The question was which of 9 sheets that contain zirconium would give an ionisation energy of 4.7 eV, with a tolerance of 0.1 eV. Candidates were calculated one after the other with LDA in CP2K 2026.2. Before the search began, we collected the mean nearest-neighbour distance of each candidate from earlier calculations, as shown in the table.

| candidate | form | mean nearest-neighbour distance (Å) |
|---|---|---|
| ZrS2 | turned 180°, S over S | 2.53 |
| Zr3Se2S4 | single layer | 2.55 |
| ZrSeS | 2 layers | 2.57 |
| ZrS3 | single layer | 2.32 |
| ZrSe2 | 4 layers | 2.66 |
| ZrBr2 | single layer | 2.71 |
| ZrI2 | single layer | 2.90 |
| Zr2Se3S | 2 layers | 2.59 |
| Zr3Se4S2 | single layer | 2.58 |

Previous results for sheets that contain zirconium pointed to a lower ionisation energy in those with a larger mean nearest-neighbour distance, and this served as the guide for the search. The calculation for the first candidate, ZrBr2, gave 4.5 eV. That was too low, so a crystal with a smaller mean nearest-neighbour distance came next: Zr2Se3S, whose mean nearest-neighbour distance was 2.59 Å. It gave 5.7 eV. Drawing a straight line through the last two results gave a mean nearest-neighbour distance of about 2.69 Å for the target. We chose ZrSe2, whose mean nearest-neighbour distance of 2.66 Å was nearest among those left, and obtained 5.6 eV. No crystal was found. The guiding rule, together with the values obtained so far, narrowed the expected mean nearest-neighbour distance to the range from 2.66 Å to 2.71 Å, yet no candidate left untried lay within it. The nearest value came from ZrBr2, which gave 4.5 eV.